The search covers 10 crystals that contain sulfur. Elastic constant C11 is calculated successively with rVV10 in the unnamed code until a value within 6.0 GPa of 214.1 GPa is found.

The volume per atom of each candidate is known from earlier calculations:

```
candidate,structure,volume per atom (Å³)
Pt4Se3SO4,P3m1,15.568
NbSn3S8,P-3m1,23.199
NbReMo2S8,P-6m2,18.905
PbBi2Te2S2,R-3m,31.263
PtS2,CdI2 type,19.090
ZrPt3S8,P-3m1,20.411
WMoS4,P-6m2,18.570
TiMo3S8,P-6m2,18.780
In2SeS,P6_3mc,29.128
Ge4SeS3,R3m,22.698
```

Earlier results for crystals that contain sulfur show that those with a larger volume per atom mostly have a lower elastic constant C11. This guides the choice of candidates.

For In2SeS, the first candidate, the calculation gives 63.7 GPa. Since the value is below the target, Pt4Se3SO4 is chosen for its smaller volume per atom (15.568 Å³). Result: 218.2 GPa. This crystal is the one that was looked for.